# Searching crystals with the Heusler structure for a target elastic constant C44

Among 12 crystals with the Heusler structure, one is sought whose elastic constant C44 is 48.74 GPa within 2.00 GPa. Calculations with SevenNet-l3i5 in SevenNet 0.13.0 are run on one candidate after another. For reference, the table below gives the volume per atom of the candidates, taken from earlier calculations.

| candidate | volume per atom (Å³) |
|---|---|
| VAlFe2 | 11.6 |
| LiAg2As | 17.3 |
| Ni2RuSn | 13.8 |
| Zr2TiGe | 19.7 |
| Ni2CuSn | 13.3 |
| Co2ReGe | 12.6 |
| CoAg2Ru | 15.4 |
| Ni2AgSn | 14.9 |
| TiAlRu2 | 14.2 |
| TlFeCo2 | 13.8 |
| Cu2AgSn | 16.2 |
| Ni2AuSn | 14.9 |

Earlier results for crystals with the Heusler structure show that those with a larger volume per atom mostly have a lower elastic constant C44. We use this to choose the next candidate.

The first candidate is Ni2RuSn. Its elastic constant C44 comes out at 63.48 GPa. The result is too high. We move to Ni2AgSn, whose volume per atom is larger at 14.9 Å³, and get 48.41 GPa. Found it after two runs. The search ends.